## Candidates from crystals that contain sulfur with a prescribed longitudinal speed of sound

Which of 13 crystals that contain sulfur has a longitudinal speed of sound of 4.9 km/s within 0.1 km/s? To answer this, candidates were calculated one after another using Stillinger-Weber as implemented in LAMMPS 22 Jul 2025.

The following table lists, for each candidate, the volume per atom established in earlier calculations.

| candidate | structure | volume per atom (Å³) |
|---|---|---|
| Zn3HgS4 | P3m1 | 21.057 |
| Cd3HgTe3S | Cm | 31.465 |
| Zn8Cd2Te5Se4S | Pm | 26.173 |
| Zn5CdSe3S3 | Cm | 22.201 |
| Zn5CdHg2S8 | Pm | 21.679 |
| Zn5HgS6 | P3m1 | 20.624 |
| Zn2HgTe2S | P3m1 | 26.762 |
| ZnHg2S3 | I-4m2 | 23.206 |
| CdS | zinc blende | 24.833 |
| Zn4Hg4Te5S3 | P3m1 | 27.121 |
| ZnCdHgS3 | P3m1 | 23.094 |
| Zn2Cd4Se3S3 | P3m1 | 24.518 |
| Cd3Se2S | I-4m2 | 26.709 |

The choice of the next candidate draws on earlier results for crystals that contain sulfur, in which a larger volume per atom was mostly accompanied by a lower longitudinal speed of sound. The first candidate is ZnCdHgS3, for which the longitudinal speed of sound comes out at 4.6 km/s. Being below the target, this result points to a smaller volume per atom. Zn5CdHg2S8, with 21.679 Å³, was therefore calculated next and gives 4.9 km/s. Its value matches the target of 4.9 km/s within the tolerance, so this is the crystal being looked for.